Calculations with PBEsol in VASP are used to find at which pressure the lattice parameter a of Nb (bcc) equals 3.255 Å, within 0.003 Å. Calculations are available only at 0, 3, 6, 9 and 12 GPa.

The search begins at 0 GPa, which gives 3.271 Å. The value found up to this point is too high. Pressure usually shortens the lattice parameters, so the search moves to 6 GPa, where the result is 3.238 Å. On a straight line through the last two runs, the target falls at roughly 2.9 GPa. The next run is therefore at 3 GPa, which gives 3.254 Å. Since the value is now within the tolerance, no further runs are needed. The search took three runs in all.

The runs are listed here in the order in which they were made.

```
pressure (GPa)  a (Å)
0               3.271
6               3.238
3               3.254
```